This search concerns WMoSe2S2 (Cm). We want its density to come to 7.621 g/cm³, within 0.006 g/cm³, by choosing the strain along [010] under uniaxial stress. Each setting is calculated with GFN1-xTB in tblite. Only a fixed set of settings is available. These are -0.8, 0, +0.8 and +1.6 %.

The first setting tried is +1.6 %. It yields 7.579 g/cm³. Our value is too low. It is known that stretching a crystal usually lowers its density. This points to +0.8 % as the next setting. With +0.8 %, the value is 7.620 g/cm³. The tolerance is met. The search took two runs in total.